Finding the biaxial strain in the (001) plane at which AlGaO3 (Cm) reaches a target band gap

Goal: find the biaxial strain in the (001) plane that gives AlGaO3 (Cm) a band gap of 2.90 eV, to within 0.01 eV. Method: PBE+D3(BJ) in CP2K. Geometry: relaxed with PBE before the calculations shown here. The setting is limited to a fixed set. It can take -0.5, 0, +0.5 and +1 %, and nothing in between.

The first run is at +1 %. It gives 2.85 eV.

As the first run was made at an end of the range and fell short, there is just one direction left to explore. Trying 0 % gives 2.95 eV.

A straight line through the last two runs reaches the target at about +0.50 %. The nearest available setting is +0.5 %. It gives 2.90 eV.

The result lies within the tolerance, so the search is over.